# Determination of the pressure that yields a prescribed Fermi velocity in Cr (bcc)

For Cr (bcc), the pressure giving a Fermi velocity of 5.529 ×10⁵ m/s within 0.009 ×10⁵ m/s is searched for, using PBEsol as implemented in Elk. The settings considered here are restricted to 0, 3, 6 and 9 GPa.

The first run, at 3 GPa, yields 5.472 ×10⁵ m/s. Since the value is too low and the direction of change is not yet known, a second calculation is carried out at 6 GPa, yielding 5.534 ×10⁵ m/s. The result is therefore sufficiently close to the target of 5.529 ×10⁵ m/s, and no further runs were needed.